The minimum direct gap of Ga2CdS4 (I-4) as a function of pressure

At which pressure does the minimum direct gap of Ga2CdS4 (I-4) reach 2.212 eV, within 0.003 eV? Calculations with LDA in Quantum ESPRESSO are used to answer this. Calculations are available at 0, 1.5, 3 and 6 GPa and at no other settings.

A first calculation is made at 0 GPa and returns 2.136 eV. Since the first run sat at a limit of the range and undershot, the remaining candidates all lie on one side. Of these, 1.5 GPa comes next, with a result of 2.179 eV. The linear estimate from the last two runs is about 2.7 GPa, and the nearest available setting, 3 GPa, yields 2.206 eV. That step was in the right direction, though too short. Going on to 6 GPa gives 2.221 eV. No available setting meets the target of 2.212 eV within the tolerance. It lies between the results for 3 GPa and 6 GPa, which are neighbours, and the nearer one is 3 GPa, giving 2.206 eV. Joining the two results by a straight line gives about 4.2 GPa.